Among 12 crystals that contain selenium, we look for one with a minimum direct gap of 0.6 eV within 0.1 eV. r2SCAN+rVV10 calculations in VASP handle one candidate after the other. We take the crystal structures from relaxations carried out with PBE+D3(BJ). The table below lists the mean atomic mass of each candidate, which is already known.

```
candidate    structure  mean atomic mass (u)
Y2SeS2           P-3m1                 64.18
W2Mo2Se7S         P3m1                 95.37
Al2SeS             R3m                 41.25
GaIn3TeSe3        P3m1                 97.34
GaIn3Te2Se2       P3m1                103.42
HfSeS            P-3m1                 96.51
GaIn3Se3S         P3m1                 85.39
PtSnSe2S2         C2/m                 89.31
W3MoSeS7          P3m1                 79.24
ZrSnSe4          P-3m1                 87.64
Sn2SeS3             Cm                 68.76
Mo4Se3S5          P3m1                 65.08
```

In earlier results, crystals that contain selenium whose mean atomic mass is higher mostly show a minimum direct gap that is smaller. The choice of candidates relies on this.

GaIn3Se3S comes first and gives a minimum direct gap of 0.8 eV.

Too high, so we choose PtSnSe2S2, whose mean atomic mass is higher at 89.31 u. Its result is 1.1 eV.

With PtSnSe2S2, the value moves away from the target, which shows that the mean atomic mass is not the only factor at work. To bring the value down, the next candidate is GaIn3Te2Se2, with a higher mean atomic mass of 103.42 u. It gives 0.6 eV.

This is the crystal the search looks for, so the search stops.